The biaxial strain in the (001) plane at which the minimum optical phonon frequency of TiAu2 (I4/mmm) attains 114.57 cm⁻¹, within 0.30 cm⁻¹, was located by means of MACE-MPA-0 calculations in MACE. Runs are available at -0.8, 0, +0.8 and +1.6 % and at no other settings.

We began at 0 %, which yielded 113.92 cm⁻¹. With the value too low and only one run available, the direction was uncertain, so a second calculation was carried out at -0.8 %. It gave 115.47 cm⁻¹. No setting met the tolerance. The target of 114.57 cm⁻¹ lies between the results for -0.8 % and 0 %, which are neighbouring settings, but neither result is close enough. The nearer of the two is 0 %, with 113.92 cm⁻¹, and linear interpolation between them places the target at about -0.34 %.